The net spin moment per atom of 15 crystals of space group P4/mmm is computed candidate by candidate at the PBEsol level in Quantum ESPRESSO until a value of 1.3 μB within 0.1 μB is obtained.

The following table lists the candidates together with their density of states near the Fermi level, taken from earlier calculations.

| candidate | DOS within 0.2 eV of the Fermi level (states/eV per atom) |
|---|---|
| Ca2VGeO6 | 0.187 |
| BaMnAu2 | 0.653 |
| Ca2MnNiO6 | 0.654 |
| CoPd3 | 1.520 |
| HfFe2W | 0.792 |
| Ca2NiCuO6 | 0.871 |
| Ba2NbVO6 | 0.283 |
| Fe2PdRu | 1.518 |
| Na2HfVO4 | 0.302 |
| Fe2NiRu | 1.255 |
| Mn6AlAuC2 | 0.700 |
| Ba2TaFeO6 | 0.234 |
| HfVCu2O4 | 0.349 |
| Mn2AuIr | 1.090 |
| La2TiCoO6 | 0.170 |

Candidates are selected on the basis that, for crystals of space group P4/mmm, earlier results mostly link a higher density of states near the Fermi level with a larger net spin moment per atom.

1. For Ba2TaFeO6, chosen as the starting candidate, the net spin moment per atom is found to be 0.4 μB.
2. As the result is too low, HfFe2W is calculated next, its density of states near the Fermi level of 0.792 states/eV per atom being higher. It yields 0.5 μB.
3. The result lies below the target, and the next candidate is therefore Fe2PdRu, whose density of states near the Fermi level is higher at 1.518 states/eV per atom. A value of 1.8 μB is obtained.
4. From a straight line through the two most recent results, a density of states near the Fermi level of about 1.239 states/eV per atom is expected to meet the target. Fe2NiRu (1.255 states/eV per atom) comes closest among those left and gives 1.3 μB.

This result is within the tolerance, so this crystal was identified as the one sought.